## Search over strain along [100] under uniaxial stress for a chosen volume per atom of GdScO3 (Pnma)

For GdScO3 (Pnma), the strain along [100] under uniaxial stress that gives a volume per atom of 12.770 Å³, within 0.010 Å³, is sought with rigid-ion Morse calculations in LAMMPS 22 Jul 2025. Runs can be made at -3, -1.5, 0, +1.5 and +3 % and at no other settings.

A first calculation at −3 % yields 12.562 Å³. It is known that stretching a crystal usually gives it more volume. With the current value too low, the next setting is −1.5 %, giving 12.629 Å³.

On a straight line through the last two points, the target lies at about +1.7 %. A run at the nearest setting, +1.5 %, gives 12.773 Å³. That meets the target of 12.770 Å³ within tolerance. The search stops here, after three runs.